Searching films that contain niobium for a chosen ionisation energy

The task: find, among 12 films that contain niobium, a crystal whose ionisation energy equals 7.347 eV to within 0.100 eV. PBE calculations in Quantum ESPRESSO handle one candidate at a time. The table below lists the band gap for each candidate, taken from earlier calculations.

| candidate | crystal structure | film | band gap (eV) |
|---|---|---|---|
| NbAlO4(100) | C2/m | 17.5 Å | 3.214 |
| LaNbSi2O8(100) | I-4m2 | 6.9 Å | 2.479 |
| LiNbS3(11-20) | R3c | 9.5 Å | 1.198 |
| Ba2LaNbO6(010) | C2/m | 9.2 Å | 2.102 |
| NbCrO4(110) | I4_1md | 9.4 Å | 0.795 |
| NbP(110) | I4_1md | 8.3 Å | 0.000 |
| NbGaO4(100) | Cmmm | 9.8 Å | 0.148 |
| LiNbO3(10-11) | R-3 | 13.0 Å | 3.698 |
| NbInO4(001) | P2/c | 7.8 Å | 2.471 |
| TiNbO4(001) | P2_1/c | 5.1 Å | 0.148 |
| NbNO(110) | I4_1md | 7.0 Å | 1.834 |
| YNbO4(100) | P2_1 | 10.4 Å | 2.860 |

We let earlier results guide the choice: for films that contain niobium, the ionisation energy is mostly higher where the band gap is larger. First we compute NbP(110) and find an ionisation energy of 3.970 eV. That is too low, so we take a crystal with a larger band gap: LiNbO3(10-11), with 3.698 eV. It gives 7.399 eV. This meets the target 7.347 eV, so this crystal is the one we look for. The search ends after two runs.